At which biaxial strain in the (001) plane does the c-axis lattice thermal conductivity at 300 K of C (diamond) reach 2222.6 W/(m K), within 30.0 W/(m K)? We answer this with PET-OMAD-S calculations in UPET 0.3.1. We can only run the calculations at -1.6, -0.8, +0.8 and +1.6 %.

We start at -1.6 % and get 2344.0 W/(m K). The value from the first run, made at the extreme setting, is too high. With only one direction left, we take -0.8 % next. The result is 2208.6 W/(m K). This meets the target of 2222.6 W/(m K) within the tolerance. The search is complete. For exactly 2222.6 W/(m K), interpolation between the runs suggests a setting of about -0.883 %.